The aim is to find, among 16 crystals of space group P-6m2, a crystal with an elastic constant C13 of 68.9 GPa within 6.0 GPa. Candidates are calculated one after another with PET-OMat-S in UPET 0.3.1. For each candidate, the volume per atom is already available from earlier calculations.

| candidate | volume per atom (Å³) |
|---|---|
| LaCeRu2Sn2 | 23.1 |
| Ti4TaN5 | 10.1 |
| Mn2CoRuGe2 | 13.2 |
| Sc2GaBi3 | 28.9 |
| Co9Mo | 11.4 |
| Pt3Ru3W2 | 14.8 |
| Ca3Te2Se | 31.0 |
| Cr4AlPbC2 | 12.6 |
| TaW2C3 | 10.9 |
| AgAu4Pd | 17.8 |
| NaSmNi4Si2 | 16.9 |
| CrFeB4 | 7.9 |
| MgTiCu2O4 | 11.5 |
| Cu3Au3Sn2 | 17.5 |
| CaLiAs | 21.7 |
| Cr6AlSiC4 | 10.1 |

Earlier results for crystals of space group P-6m2 show that those with a larger volume per atom mostly have a lower elastic constant C13. This guides the choice of candidates. The search begins with TaW2C3. Its elastic constant C13 is 181.6 GPa. This is too high, so a crystal with a larger volume per atom is tried next: Sc2GaBi3, whose volume per atom is 28.9 Å³. It gives 28.7 GPa. A linear estimate based on the last two results points to a volume per atom of about 24.2 Å³, and LaCeRu2Sn2, the nearest remaining candidate at 23.1 Å³, yields 66.1 GPa. This is the crystal that was sought, and no further candidates need to be checked.